Among 11 crystals of space group P3m1 that contain phosphorus, the question is which has a band gap of 0.664 eV, within 0.040 eV. To answer it, candidates are calculated in turn with LDA in PySCF. All structures were first relaxed with PBEsol. Only then were the listed properties calculated, with a different method. The table below lists each candidate with its mean atomic mass, which is known in advance.

```
candidate,mean atomic mass (u)
AlGa3AsP3,50.5
In3AsP2,80.2
In3SbP2,88.0
YbGeP2,76.9
AlBP2,24.9
Al2InAsP2,50.9
B3Sb2P,51.2
NaLi5P2,15.0
Al2GaIn3P6,54.5
AlIn3AsP3,67.4
EuZnCdP2,78.3
```

For crystals of space group P3m1 that contain phosphorus, previous results suggest a simple guide: where the mean atomic mass is higher, the band gap is mostly smaller. The candidates are picked with this in mind.

For Al2InAsP2, the first candidate, the calculated band gap is 1.337 eV. That is too high, so the next candidate has a higher mean atomic mass: In3AsP2, with 80.2 u. It gives 0.000 eV. Joining the last two results by a straight line, the target falls at a mean atomic mass of roughly 65.6 u. Among those left, AlIn3AsP3 with 67.4 u is nearest, and its result is 0.425 eV. A linear estimate through the last two results gives a mean atomic mass of about 60.2 u. Next is Al2GaIn3P6, with 54.5 u, the closest among the remaining candidates. The result is 0.678 eV. The search ends with this crystal, after four runs.